# Locating the biaxial strain in the (0001) plane at which LaAl2BiO6 (R32) reached the desired mean nearest-neighbour distance

For LaAl2BiO6 (R32), the aim was to find the biaxial strain in the (0001) plane at which the mean nearest-neighbour distance came to 2.019 Å, to within 0.002 Å. This was done by calculations with r2SCAN+D3(BJ)-ATM, using the unnamed code. Calculations could be performed at -1, 0, +1 and +2 %, and at these settings alone.

The value obtained in the first run, at 0 %, was 2.008 Å. So far the result had been too low. It is known that stretching a crystal usually moves its atoms apart. The search therefore moved to +2 %, and this gave 2.031 Å. The last two runs, joined by a straight line, pointed to about +1.0 %. The next run was therefore made at +1 %, the nearest setting available, and gave 2.019 Å. Since the value was within the tolerance, the search concluded, having required three runs in all.